## A target minimum optical phonon frequency among crystals that contain bromine

Using the unnamed code with PBE+D3(BJ), the workflow calculates the minimum optical phonon frequency of 11 crystals that contain bromine one by one until it finds a value of 102 cm⁻¹, within 2 cm⁻¹. For each candidate, the bulk modulus is known from previous calculations. The values are as follows.

| candidate | structure | bulk modulus (GPa) |
|---|---|---|
| Bi2I5Br | Cm | 10.67 |
| Ca2BrCl3 | P3m1 | 16.70 |
| CaCdBr4 | P2/m | 16.72 |
| Au2IBr | Amm2 | 24.43 |
| SrHgPBr | Pmm2 | 24.41 |
| In2SbBr | Cm | 15.70 |
| Mg2BrCl3 | P3m1 | 21.19 |
| Au2BrF | I4_1md | 24.08 |
| Ti2BrN2Cl | Pmm2 | 46.58 |
| Al2PBrCl2 | P2/m | 14.12 |
| Sc2H3Br3 | R32 | 52.02 |

Since, among crystals that contain bromine, the minimum optical phonon frequency has mostly been higher where the bulk modulus is higher, the workflow takes this into account when choosing the next candidate.

1. The first calculation, for Ti2BrN2Cl, yields 78 cm⁻¹.
2. With the last result too low, Sc2H3Br3 is chosen next for its higher bulk modulus of 52.02 GPa. Its calculation gives 102 cm⁻¹.

Since the result lies within the tolerance around the target of 102 cm⁻¹, this crystal is the one sought, and the search is complete.